Biaxial strain in the (001) plane needed for a given mean nearest-neighbour distance in SiGe (Pmma)

Which biaxial strain in the (001) plane gives SiGe (Pmma) a mean nearest-neighbour distance of 2.3907 Å, within 0.0008 Å? Runs with PET-OMat-S in UPET settle it. Calculations can be done at -1.5, -1, -0.5 and 0 % and at no other setting.

First run: 0 %, result 2.4056 Å. The value so far is too high. Since stretching a crystal usually moves its atoms apart, the next setting is −0.5 %. It gives 2.4005 Å. A linear estimate from the last two runs puts the target near −1.46 %. The closest setting, −1.5 %, gives 2.3904 Å. The result lies within the tolerance, so no further run is needed.